**Identifying a crystal with a set elastic constant C11 among crystals of three elements**

The aim is an elastic constant C11 of 409.0 GPa (within 20.0 GPa) among 12 crystals of three elements. PET-OMat-S calculations in UPET treat one candidate at a time. Previously calculated values of the volume per atom for all candidates are collected in the table that follows.

```
candidate          volume per atom (Å³)
CaMnPb2 (I4/mmm)                 27.296
In2Ni3Cu (P-6m2)                 14.316
Al2CuIr (P4mm)                   14.104
TiCrSb2 (P-3m1)                  21.284
In4CoCu7 (P-3m1)                 14.950
SrSbH (R3m)                      26.777
HfMoN (P3m1)                     13.777
YCd2Si2 (P-3m1)                  22.490
La6AlPb (P4/mmm)                 31.929
TaMoN2 (P6_3/mmc)                10.497
Sr2PCl (R-3m)                    30.595
CuSbSe2 (R3m)                    26.576
```

Among crystals of three elements, a larger volume per atom has mostly gone with a lower elastic constant C11 in earlier results. The choice of candidates follows this trend.

Starting with Al2CuIr yields 102.2 GPa. A smaller volume per atom is needed, and TaMoN2 (10.497 Å³) is calculated next, returning 628.2 GPa. The linear estimate for volume per atom is about 12.000 Å³. Of the remaining candidates, HfMoN (13.777 Å³) is nearest and returns 380.4 GPa. Combining the completed calculations with the search criterion places the volume per atom of the sought crystal between 10.497 Å³ and 13.777 Å³. None of the untested candidates lies within this window. Among the crystals computed so far, HfMoN came closest, with 380.4 GPa.